### Si2GeSn3N8 (Pm): determination of the biaxial strain in the (001) plane that yields a specified in-plane stress

For Si2GeSn3N8 (Pm), the biaxial strain in the (001) plane was sought at which the in-plane stress equals 5.37 GPa to within 0.60 GPa, using VASP with PBEsol. Only the settings -2.4, -1.2, +1.2 and +2.4 % can be used for the runs.

The first setting tested was +1.2 %, giving 2.90 GPa.

Because more stretching needs more tensile stress, a result that is too low indicates on which side the next setting lies. +2.4 % was therefore run, giving 5.69 GPa.

The target of 5.37 GPa is thereby met within the tolerance, and the search was stopped.

Interpolation between the runs indicates that exactly 5.37 GPa would be reached at about +2.26 %.